The question is what biaxial strain in the (11-20) plane brings the density of BaSrO2 (R-3m) to 5.73 g/cm³, give or take 0.01 g/cm³. It is settled by PBEsol calculations in GPAW 26.7.0. Runs are possible only at -3.6, -2.4, -1.2 and 0 %.

First run at -2.4 %: the result is 5.81 g/cm³. So far the result is too high. It is known that stretching a crystal usually lowers its density. The search therefore moves to 0 %, which gives 5.64 g/cm³.

A straight line through the two latest points meets the target at roughly -1.3 %. Next is -1.2 %, the nearest available, giving 5.73 g/cm³. This is close enough, and the search ends.

The runs so far, listed in the order in which they were carried out.

| strain (%) | density (g/cm³) |
|---|---|
| -2.4 | 5.81 |
| 0 | 5.64 |
| -1.2 | 5.73 |